Using GPAW 26.7.0 with PBE+D3, runs at several values of the biaxial strain in the (110) plane are made until the mean nearest-neighbour distance of CdZnS2 (P-4m2) is within 0.0005 Å of 2.3940 Å. Runs are available only at the following settings: -1, -0.5, 0, +0.5 and +1 %.

The first calculation is done at 0 % and comes out at 2.3914 Å.

Going to +0.5 % is the natural next step, because the value is too low and stretching a crystal usually moves its atoms apart. The run at +0.5 % gives 2.3938 Å.

This result is close enough to the target of 2.3940 Å, and the search stops after two runs.